We run ABINIT with PBEsol on WS2 (single layer) and change the biaxial strain in its plane until the electron affinity lands on 4.24 eV, within 0.04 eV. Here the calculations cover 0, +1.2, +2.4 and +4.8 % and no other settings.

Our first try is at +1.2 %, and it comes out at 4.03 eV. We're below the target, but with a single run we can't tell which direction helps. So we run at +2.4 % and get 4.24 eV. With 4.24 eV at +2.4 %, we meet the target of 4.24 eV and stop.